**Finding the biaxial strain in the (0001) plane that gives MoN (WC type) the density we want**

For MoN (WC type), we look for the biaxial strain in the (0001) plane that brings the density to 8.97 g/cm³, within 0.02 g/cm³. Each run uses rSCAN in VASP 6.6.1. The runs are limited to 0, +0.8, +1.6 and +2.4 %, and nothing in between.

We start at 0 % and get 9.06 g/cm³. Right now we are too high. Here the physics helps: stretching a crystal usually lowers its density. That points us to +1.6 %, which gives 8.87 g/cm³.

A straight line through the last two runs hits the target at about +0.76 %. The nearest setting we can use is +0.8 %, and it gives 8.97 g/cm³. Close enough: the result sits within the tolerance, so the search ends here.